We search for the biaxial strain in its plane that brings the minimum direct gap of MgSn3O4 (single layer) to 2.635 eV, allowing 0.007 eV, using PBEsol in Quantum ESPRESSO 7.5. We can run the calculation at -0.75, 0, +0.75 and +1.5 %, but not at any other setting.

We start at 0 % and obtain 2.727 eV. Too high, but a single run does not tell us the direction. At +0.75 % the result is 2.685 eV.

A linear estimate from the last two runs puts the target near +1.64 %. We run at +1.5 %, the closest available setting, and obtain 2.634 eV. With this, the target is met and the search is complete.